## Finding the biaxial strain in the (11-20) plane at which NaO (P-62m) reaches a given volume per atom

In this exercise we look for the biaxial strain in the (11-20) plane at which NaO (P-62m) has a volume per atom of 12.53 Å³, within 0.02 Å³. The calculations are done with PBE in VASP 6.6.1. Runs are available only at -2.4, -1.6, -0.8 and 0 %, and no intermediate settings may be used.

We begin at -2.4 % and obtain 12.38 Å³. So far the value is too low. Since stretching a crystal usually gives it more volume, the next setting should lie on the side that corrects this, and we therefore try -1.6 %, which gives 12.53 Å³. The result is within the tolerance of the target, so we stop here, having made two runs.